The mean nearest-neighbour distance of HfSn3O8 (P-42m) should come to 2.0187 Å, within 0.0004 Å. I searched for the pressure that does this, using PBEsol in the unnamed code. We can only run it at 0, 2, 4 and 6 GPa.

The starting point was 4 GPa, which gave 2.0215 Å.

We are too high at this point. It is known that pressure usually brings the atoms closer together. That points to 6 GPa, which gives 2.0186 Å. So 6 GPa does it, with 2.0186 Å. In total I needed two runs.